The question is at which biaxial strain in the (0001) plane the maximum zone-centre phonon frequency without LO shift of SnSeS (P3m1) comes to 300.96 cm⁻¹, within 1.00 cm⁻¹. The runs use PBE+D3(BJ) in GPAW 26.7.0. Only the settings 0, +1, +2 and +3 % can be computed.

The search starts at +2 %. The result is 293.23 cm⁻¹. The result lies below the target. A second run at +3 % is needed to find the direction. It gives 285.87 cm⁻¹. Drawing a straight line through the last two results points to about +0.9 %. The next run is at +1 %, the nearest possible. It gives 300.43 cm⁻¹. This matches 300.96 cm⁻¹ within the tolerance. The search stops after three runs.